# The share of Zr replaced by Ti at which ZrZnN2 (P3m1) attains a given density

A search was made for the share of Zr replaced by Ti at which the density of ZrZnN2 (P3m1) equals 5.54 g/cm³ to within 0.04 g/cm³, using r2SCAN as implemented in the unnamed code. Calculations are available only at 0, 33.3, 66.7 and 100 %, so the search is confined to these settings.

Starting at 33.3 %, the calculation gives 6.01 g/cm³. To learn how the value responds, a second run at 100 % follows the first, too high, result. It gives 5.54 g/cm³. That result falls within the tolerance, which brought the search to an end.